To see where the volume per atom of In3Ni2 (P-3m1) comes to 17.69 Å³ within 0.10 Å³, I varied the pressure and calculated each case with PBE in CP2K. I can't choose the setting freely. The runs can be done at 0, 4, 8 and 16 GPa and at no other values.

I began with 0 GPa, which gave 18.42 Å³. The value so far was too high. Since pressure lowers the volume per atom, I knew which side to go to, and the next run at 8 GPa gave 17.15 Å³. From a linear estimate based on the last two results, the target should lie near 4.6 GPa. I ran the closest available setting, 4 GPa, and got 17.72 Å³. That falls within the tolerance, so I did not need further runs. It took three runs in all.